At what thickness of a film with (11-20) faces does the minimum direct gap of Cd4As2S (P3m1) come to 1.12 eV, within 0.06 eV? This is settled by calculations with the unnamed plane-wave code using PBEsol. In practice this question can only be addressed at 4.4, 6.7, 8.9 and 11.1 Å, since these are the only settings at which runs are possible.

The first run, at 4.4 Å, gives 1.80 eV. A value that is too high at the very end of the range leaves only the settings on one side to be tried, and the search accordingly moved to 8.9 Å, where the result was 0.89 eV. Because the target falls between what was found at 4.4 Å and at 8.9 Å, the search continues at 6.7 Å, between the two, and obtains 1.08 eV. The result is therefore close enough to the target, and the search concluded after three runs.